The workflow calculates the change in volume per atom of 14 chlorine-doped crystals, one at a time. It stops when a result lies within 0.100 % of 1.051 %. The calculations use PET-MAD-S 1.6 in UPET. Each candidate has a distance to the site's neighbours from earlier calculations. These values are collected in the following table.

\begin{tabular}{lrrr}
\hline
candidate & crystal structure & defect & mean distance to neighbours (Å) \\
\hline
Zr2SnC & P6\_3/mmc & Cl-doped, cell of 32 atoms & 2.51 \\
Zr2SN2 & C2/m & Cl-doped, +2.4\% biaxial strain in the (11-20) plane, cell of 35 atoms & 3.23 \\
ZrHf2C3 & P-3m1 & Cl-doped, cell of 24 atoms & 2.52 \\
ScS & R-3m & Cl-doped, +3\% biaxial strain in the (111) plane, cell of 32 atoms & 2.80 \\
Mo4BP2C & P-3m1 & Cl-doped, cell of 32 atoms & 2.69 \\
Na4CaCS & P-6m2 & Cl-doped, cell of 28 atoms & 3.04 \\
Ni3P & I-4 & Cl-doped, cell of 32 atoms & 2.40 \\
Ir3S8 & R-3 & Cl-doped, cell of 33 atoms & 2.53 \\
TaNb2CN2 & P3m1 & Cl-doped, cell of 24 atoms & 2.37 \\
WB2 & P6\_3/mmc & Cl-doped, cell of 48 atoms & 2.26 \\
WN & WC type & Cl-doped, cell of 36 atoms & 2.42 \\
Ga2Se3 & Cc & Cl-doped, cell of 50 atoms & 2.57 \\
Nb2WCN2 & P3m1 & Cl-doped, cell of 24 atoms & 2.38 \\
PbSe & rock salt & Cl-doped, cell of 32 atoms & 3.20 \\
\hline
\end{tabular}

Earlier results cover chlorine-doped crystals. They show that a larger distance to the site's neighbours mostly comes with a smaller change in volume per atom. The workflow uses this to pick candidates.

The search starts with Cl-doped TaNb2CN2. The result is 2.580 %. Since the value is too high, the next crystal needs a larger distance to the site's neighbours. Cl-doped Mo4BP2C has a distance to the site's neighbours of 2.69 Å. Its calculated value is 1.028 %. Its result matches the target of 1.051 % within the tolerance. This crystal is the one sought.